**Search over pressure for the lattice parameter b of LuYSi2O7 (C2)**

This search looks for the pressure at which the lattice parameter b of LuYSi2O7 (C2) comes to 8.74 Å, to within 0.01 Å. PBEsol calculations, run in VASP 6.6.1. Only 0, 1.5, 3, 4.5 and 6 GPa are open for calculation.

Run 1: 0 GPa, result 8.89 Å. Current result: too high. Because pressure usually shortens the lattice parameters, 3 GPa is the setting to try next. The run gives 8.80 Å. A straight line through the last two runs reaches the target near 5.0 GPa. Nearest available setting 4.5 GPa gives 8.75 Å. That meets the target of 8.74 Å within tolerance. Search closed after three runs.

Runs so far, in the order they were carried out:

```
pressure (GPa)  b (Å)
0                8.89
3                8.80
4.5              8.75
```